On the pressure required for a prescribed lattice parameter c of LiAgSn2 (P-3m1)

At which pressure does the lattice parameter c of LiAgSn2 (P-3m1) come to 5.25 Å, within 0.01 Å? This is determined from CHGNet 0.3.0 calculations carried out in the chgnet package. Within the present scheme, calculations are possible exclusively at 0, 0.5, 1 and 2 GPa.

Starting at 2 GPa, the calculation returns 5.13 Å.
The current value is too low. It is known that pressure usually shortens the lattice parameters. The search therefore moves to 1 GPa, which yields 5.18 Å.
A straight line through the last two runs reaches the target at about −0.40 GPa. The nearest available setting, 0 GPa, gives 5.30 Å.
From a linear estimate based on the last two runs, the target lies at about 0.42 GPa. The next run is therefore made at 0.5 GPa, the nearest available setting, and gives 5.25 Å.
With this result inside the tolerance, the search ends.

A complete record of the runs described above, in the order in which they were made, is given in the following table.

```
pressure (GPa)	c (Å)
2	5.13
1	5.18
0	5.30
0.5	5.25
```